**Finding the strain along [110] under uniaxial stress that gives AlFe3 (Fm-3m) a set volume per atom**

We want to find the strain along [110] under uniaxial stress at which the volume per atom of AlFe3 (Fm-3m) reaches 10.870 Å³, within 0.005 Å³. We answer this with calculations using LDA in the unnamed plane-wave code. The runs are limited to -0.75, 0, +0.75 and +1.5 %.

The first result, at 0 %, is 10.839 Å³. It is known that stretching a crystal usually gives it more volume. The current value is too low, so the next setting was +0.75 %. This run gave 10.873 Å³. This meets the target. The setting is +0.75 %, and the value is 10.873 Å³. The search took two runs. An interpolation between the runs puts the exact value of 10.870 Å³ at about +0.684 %.